Using SevenNet with SevenNet-l3i5, we determined which biaxial strain in the (001) plane brings the density of Fe3NiSi (P2_13) to 7.361 g/cm³, allowing a deviation of 0.010 g/cm³. Runs are available at 0, +1.2, +2.4 and +3.6 % and at no other settings.

We began at 0 %, which yields 7.430 g/cm³. Because stretching a crystal usually lowers its density, a result that is too high points towards +1.2 %. The calculation at that setting gives 7.356 g/cm³. As this falls within the tolerance, the search stops, having taken two runs in total. Interpolation between the calculated points suggests that exactly 7.361 g/cm³ corresponds to approximately +1.12 %.